# Finding the pressure that gives SiO2 (P3_121) a specified density

At which pressure does the density of SiO2 (P3_121) come to 2.5 g/cm³, within 0.1 g/cm³? Calculations with MACE-MPA-0, carried out in MACE 0.3.16, are used to answer this. Runs are possible at 0, 3, 6 and 12 GPa, and at no intermediate or other setting.

Starting at 3 GPa, the calculation gives 2.7 g/cm³.

The result so far is too high, and since pressure raises the density, the setting 0 GPa is the appropriate next step. It gives 2.5 g/cm³. This result is acceptable within the tolerance, which ends the search.